### Finding the strain along [110] under uniaxial stress at which Mn3AlC (Pm-3m) reaches a target mean nearest-neighbour distance

Using MACE-MPA-0 in MACE 0.3.16, I look for the strain along [110] under uniaxial stress at which Mn3AlC (Pm-3m) reaches a mean nearest-neighbour distance of 2.0745 Å, within 0.0010 Å. I can run calculations only at the following settings: -2.4, -1.6, -0.8 and 0 %.

At 0 %, the result is 2.0772 Å.

Result so far: too high. It is known that stretching a crystal usually moves its atoms apart, which points to −0.8 %. That run gives 2.0702 Å. I stop here without a hit. The target, 2.0745 Å, falls between the results for the adjacent settings −0.8 % and 0 %, and neither result is close enough. I record 0 % as the closest, with 2.0772 Å, and a linear estimate of about −0.31 % for the point where 2.0745 Å would be reached.